# Step by step: reaching a chosen lattice parameter a in KH (rock salt) by changing the pressure

Our question is simple to state: what pressure brings the lattice parameter a of KH (rock salt) to 5.3049 Å, to within 0.0200 Å? Calculations with PBEsol in Quantum ESPRESSO will tell us. Runs are available at 0, 1.5, 3 and 6 GPa and at no other settings.

Our starting point is 0 GPa, which gives 5.5767 Å. Our current value is too high. Because pressure usually shortens the lattice parameters, the next run uses 3 GPa, and the result is 5.3083 Å. We are now close enough to the target of 5.3049 Å, and the search is complete after two runs.